The mean nearest-neighbour distance of NbCr2 (cubic Laves) as a function of the share of Cr replaced by Mo

To find out at which share of Cr replaced by Mo the mean nearest-neighbour distance of NbCr2 (cubic Laves) equals 2.79 Å to within 0.01 Å, a series of r2SCAN calculations was run in VASP 6.6.1. Only the settings 0, 25, 50, 75 and 100 % were available for the runs.

The search begins at 75 %, where the result is 2.69 Å.

Since the value is too low and a single run cannot tell which direction to move in, a second run at 100 % was needed, and it gives 2.78 Å.

This value is sufficiently close to the target, and so no further runs were needed.